Problem: at which pressure does the change in volume per atom of ZnSnO2 (Pm) reach -15.53 %, within 0.50 %? Calculations with r2SCAN+D3(BJ) in VASP answer this. Only the following settings are available: 4, 8, 12 and 16 GPa.

A first calculation at 4 GPa yields -6.08 %. At the outermost setting the value was already too high. The remaining settings therefore all lie on one side, and 12 GPa comes next, giving -13.19 %. Drawing a straight line through the last two results puts the target at about 14.6 GPa, so 16 GPa is run next and gives -15.86 %. Since this lies within the tolerance of the target value, no further runs are needed.